**Searching among crystals of three elements for a target minimum direct gap**

Calculations with LDA in CP2K 2026.2 are used, one candidate at a time, to find which of 11 crystals of three elements has a minimum direct gap of 2.320 eV to within 0.100 eV. The crystal structures had been relaxed beforehand with r2SCAN.

Already known for all candidates, the mean atomic mass is collected in the table below.

```
candidate	mean atomic mass (u)
Cs2SnBr6 (Fm-3m)	96.0
NaIO4 (I4_1/a)	35.6
AlB2N3 (Cc)	15.1
MgCdS2 (P3m1)	50.2
Al5As4P (R3m)	46.6
CuSbS2 (Pnma)	62.4
CsNaCl2 (Cmcm)	56.7
InAlN2 (P3m1)	42.5
ZrSiC2 (P6_3mc)	35.8
AlIn5N6 (R3)	57.1
InAgS2 (Pna2_1)	71.7
```

The choice of the next candidate draws on earlier results for crystals of three elements: there, a higher mean atomic mass mostly accompanies a smaller minimum direct gap.

With InAlN2 as the first candidate, the result is 0.656 eV. Next comes AlB2N3, chosen for its lower mean atomic mass of 15.1 u because the last result was too low, and it yields 3.377 eV. The result is too high, so the next candidate should have a higher mean atomic mass: NaIO4, at 35.6 u, which gives 2.282 eV. After three runs, NaIO4 is found to meet the target of 2.320 eV with 2.282 eV.